The aim was to find the pressure at which the density of Si5Ge7 (Cm) reached 4.29 g/cm³, within 0.01 g/cm³. This was determined by calculations with PBEsol in GPAW. The runs were restricted to the following settings: 0, 1, 2 and 3 GPa.

A first calculation at 0 GPa yielded 4.14 g/cm³. 1 GPa was tried next and gave 4.20 g/cm³. It had been chosen because the value was too low and because pressure raises the density.

The change was in the right direction but too small. A run further along, at 2 GPa, gave 4.24 g/cm³. A linear estimate from the last two runs gave about 3.2 GPa, and the calculation was therefore made at 3 GPa, the nearest setting, yielding 4.29 g/cm³. With this value inside the tolerance, the search was complete after four runs.

A record of all runs, kept in the order in which they were made, follows.

| pressure (GPa) | density (g/cm³) |
|---|---|
| 0 | 4.14 |
| 1 | 4.20 |
| 2 | 4.24 |
| 3 | 4.29 |